# The volume per atom of MgAg (CsCl type) as a function of share of Mg replaced by Li: locating the target

For MgAg (CsCl type), we are looking for the share of Mg replaced by Li that gives a volume per atom of 17.4 Å³ within 0.1 Å³. Each run is a PBE+D4 calculation in CP2K. Runs are only possible at 0, 33.3, 66.7 and 100 %.

Starting from 0 %, we get 18.2 Å³. A value that is too high from the very end of the range narrows things down to one side. Our next run therefore used 66.7 %, and it returned 16.4 Å³.

Following a straight line through the last two runs, the target should be near 30 %. At 33.3 %, the nearest setting available, we get 17.4 Å³. This is close enough to the target of 17.4 Å³, and we stop after three runs.

Here are all the runs so far, in the order they were made.

\begin{tabular}{lr}
\hline
share replaced (\%) & volume per atom (Å³) \\
\hline
0 & 18.2 \\
66.7 & 16.4 \\
33.3 & 17.4 \\
\hline
\end{tabular}